## Finding the pressure that gives ZrC (rock salt) a target volume per atom

The question is at which pressure the volume per atom of ZrC (rock salt) reaches 12.79 Å³, within 0.02 Å³. I approached it with PBEsol calculations in the unnamed plane-wave code. No settings other than -2, -1, 0, 0.9, 2.1, 4.5, 9, 15, 22.5 and 30 GPa can be used for the runs.

At −2 GPa, the calculation gives 12.83 Å³.
Because pressure lowers the volume per atom, and the current value is too high, the appropriate next step is 4.5 GPa. The run there gives 12.49 Å³.
A straight line through the last two runs reaches the target at about −1.24 GPa. The nearest available setting is −1 GPa, which gave 12.78 Å³.
This agrees with 12.79 Å³ within the tolerance, so no further runs are needed.